Finding the pressure that brings TaNbSi2 (R-3m) to a chosen lattice parameter c

We look for the pressure that brings the lattice parameter c of TaNbSi2 (R-3m) to 17.61 Å, within 0.02 Å, using r2SCAN calculations in VASP. Each candidate setting must come from this list: 0, 4, 8 and 12 GPa.

The first run, at 0 GPa, gives 17.76 Å. The value so far is too high. Since pressure usually shortens the lattice parameters, the next run moves to 4 GPa, which gives 17.62 Å. This one is within the tolerance, and the search finishes.